The share of Ga replaced by Al at which the Debye temperature of Ga4BiSb3 (Pmm2) reaches 242.54 K, within 1.00 K, is sought here by calculations with PET-MAD-S 1.6 in UPET 0.3.1. The settings considered here are restricted to 0, 25, 50, 75 and 100 %.

An initial run is made at 75 % and results in 244.78 K. This value is too high, and a single run does not show in which direction to proceed, so a second run is made at 25 %. It gives 234.74 K.

With the target lying between the values at 25 % and 75 %, the next calculation is performed at 50 % and results in 238.44 K. The target of 242.54 K lies between the results for the neighbouring settings 50 % and 75 %, but neither result falls within the tolerance. The closest is 75 %, with 244.78 K. Linear interpolation between the two results places the target at about 66 %.